**Finding a target transverse strain for CuPt (R-3m) by varying the strain along [0001] under uniaxial stress**

We want to find the strain along [0001] under uniaxial stress at which CuPt (R-3m) has a transverse strain of −0.45 %, allowing 0.05 % either way. Each run is a calculation with PBE in GPAW. Runs are available at -2, -1, +1 and +2 % and at no other settings.

Starting at −2 %, the calculation returns 0.53 %. It helps to recall that a crystal that is stretched in one direction usually shrinks across it. With the value too high, this points us toward −1 %, which gives 0.25 %. We are closer but not there yet. A run further on, at +1 %, gives −0.23 %. Drawing a straight line through the last two results, we expect the target near +1.9 %. We run at +2 %, the closest setting we can use, and get −0.45 %. At +2 % we get −0.45 %, which meets the target. The search needed four runs.